# Finding the pressure that gives NbVC2 (P-6m2) a chosen Fermi velocity

Calculations with LDA in Quantum ESPRESSO 7.5 are used to find the pressure at which the Fermi velocity of NbVC2 (P-6m2) comes to 2.76 ×10⁵ m/s, within 0.01 ×10⁵ m/s. The available runs cover 0, 5, 10 and 15 GPa and nothing in between.

Starting from 0 GPa, the calculation gives 2.71 ×10⁵ m/s.

The search began at one boundary of the settings, where the value proved too low. Moving to the only side left, it tries 5 GPa and finds 2.76 ×10⁵ m/s.

This result falls inside the tolerance, and the search stops here.